PBE calculations with Quantum ESPRESSO 7.5 locate the strain along [100] under uniaxial stress giving Na2LaYO4 (C2/m) a density of 4.55 g/cm³ (tolerance 0.01 g/cm³). The accessible settings are restricted to -3, -2, -1 and 0 %.

Starting at -2 % gives 4.61 g/cm³. The current value is too high, and stretching a crystal usually lowers its density. The search therefore moves to -1 %, with 4.58 g/cm³. The last two results, joined by a straight line, meet the target near 0.0 %. At 0 %, the closest available setting, the value is 4.55 g/cm³. This is within tolerance, and the search ends.

The complete sequence of runs is given in the following table.

| strain (%) | density (g/cm³) |
|---|---|
| -2 | 4.61 |
| -1 | 4.58 |
| 0 | 4.55 |